The question here is which strain along [100] under uniaxial stress brings the minimum direct gap of ZrTiI2N2 (Pmm2) to 0.395 eV, within 0.007 eV. I ran optB88-vdW in SIESTA to find it. The available runs cover -2.4, -1.6, -0.8 and 0 % and nothing in between.

I start at -2.4 % and get 0.311 eV. My first run used a setting at one end of the available range, and the value came out too low. That left only the settings on one side. I ran -0.8 % next, and it gave 0.400 eV. That is within the tolerance, so I ended the search here after two runs. An interpolation between the runs puts exactly 0.395 eV at about -0.890 %.